**Tuning the in-plane stress of Zn2CdTe2Se (Cm) by biaxial strain in the (010) plane**

This search determines the biaxial strain in the (010) plane that gives Zn2CdTe2Se (Cm) an in-plane stress of -2.3 GPa within 0.2 GPa. Each run is a PBEsol calculation in the unnamed plane-wave code. No runs can be made at settings other than -2.4, -1.2, +1.2 and +2.4 %.

At -1.2 %, the first calculation gives -1.1 GPa.

The next run uses -2.4 % and gives -2.2 GPa. It was chosen because the value so far is too high and more stretching needs more tensile stress.

This run is within the tolerance. No further settings are tried.